**The ionisation energy of films that contain selenium: locating a target value**

Exercise: which of 12 films that contain selenium has an ionisation energy of 6.735 eV, within 0.070 eV? The ionisation energy is calculated with HSE06 in the unnamed code, one candidate at a time. From earlier calculations, each candidate has a known band gap. The table gives them.

```
candidate           crystal structure    film  band gap (eV)
La2SeNF(110)                     C2/m  11.4 Å            3.0
Pb5Te3Se2(11-20)                 R-3m   8.9 Å            1.5
CdHg2Se2S(100)                 Cmc2_1  19.2 Å            1.2
Ba2HfSe4(100)                  I4/mmm   7.7 Å            1.6
Zn2BeTeSe2(11-20)                P3m1   8.0 Å            3.0
MgSn2Pb2Se5(010)                 Imm2  12.0 Å            1.1
SrAlGaSe4(100)                 P4/nbm   7.7 Å            3.4
Mg2Zn2HgSe5(100)                I-4m2   4.1 Å            2.7
Mg2Zn3TeSe4(11-20)                R3m   4.1 Å            3.4
ZnSe(11-20)                       R3m  10.0 Å            2.9
Mg6Se5S(010)                     C2/m  11.5 Å            2.1
Zn4BeTe2Se3(100)                 Imm2   6.1 Å            2.2
```

To choose, we look at earlier results for films that contain selenium. There, a higher ionisation energy mostly goes with a larger band gap.

For Mg6Se5S(010), the first candidate, we get 5.573 eV. We are too low. A crystal with a larger band gap should help. SrAlGaSe4(100) has 3.4 eV and gives 6.762 eV. So this is the crystal we wanted. The search took two runs.